# Minimum direct gap of AlInSbP (Pmm2) as a function of strain along [100] under uniaxial stress

The question addressed is at which strain along [100] under uniaxial stress the minimum direct gap of AlInSbP (Pmm2) comes to 0.315 eV, within 0.007 eV. It is answered with PBE+D3 calculations in Quantum ESPRESSO 7.5. Structural relaxation had been carried out separately, with PBEsol, prior to these calculations. The available settings are limited to 0, +0.75, +1.5 and +2.25 %.

A first run is made at +0.75 % and gives 0.366 eV. The value exceeds the target. Since the direction is not known from a single run, a second run is made at 0 %, giving 0.312 eV. The target of 0.315 eV is thereby met within the tolerance. No further runs are needed. Interpolation between the runs places exactly 0.315 eV at about +0.042 %.